For ZrHf3O8 (Amm2), the biaxial strain in the (001) plane was sought at which the band gap equalled 4.63 eV to within 0.02 eV. The band gap was calculated with r2SCAN using VASP. The crystal structures had been relaxed beforehand with PBE. Runs were possible only at the following settings: -0.8, 0, +0.8 and +1.6 %.

The first run, at -0.8 %, gave 4.99 eV. Because the opening run sat at an extreme of the range and its result exceeded the target, the search continued from the one side left open. Setting +0.8 % was tried next and yielded 4.78 eV. From a linear estimate based on the last two runs, the target was expected at about +1.94 %. The next run, at +1.6 %, gave 4.62 eV. The value was within the tolerance, so the search concluded after three runs.